Finding the right share of Si replaced by Ge for the volume per atom of SiO2 (P6_3/mmc)

For SiO2 (P6_3/mmc), we want a volume per atom of 17.8 Å³ (within 0.2 Å³) and ask which share of Si replaced by Ge gives it. Calculations with rigid-ion Morse in LAMMPS were used to find out. Our choice was restricted to the settings we could actually run, which were 0, 25, 50, 75 and 100 %.

The run at 75 % comes out at 19.8 Å³.

Since this is too high and we do not yet know which way the value changes, we also ran 25 %, which gives 17.9 Å³.

We stopped here, since this result is within the tolerance. In total the search took two runs.